Here we search for the pressure that gives Mo (bcc) a density of 10.71 g/cm³, within 0.01 g/cm³, using PBEsol in Quantum ESPRESSO. Only the settings 0, 2, 4, 6 and 8 GPa are available for runs.

At 0 GPa, the first result is 10.43 g/cm³. The current value is too low. Since pressure raises the density, we choose 4 GPa, and the result is 10.57 g/cm³. Draw a straight line through the last two results: it hits the target near 8.0 GPa. The nearest setting we can use is 8 GPa, and it gives 10.71 g/cm³. That is close enough to 10.71 g/cm³, so we stop.